The goal is a mean nearest-neighbour distance of 1.48 Å for BPO4 (I-4), within 0.02 Å, by adjusting the share of O replaced by S. The runs below were done with PBEsol in VASP. Runs can be set up at 0, 25, 50, 75 and 100 %, but not at any setting other than these.

Starting at 50 %, the calculation gives 1.65 Å. This is too high. One run does not show which direction to move in, so the second run is at 0 %, giving 1.48 Å. That counts as a match for the target, and the search is finished after two runs.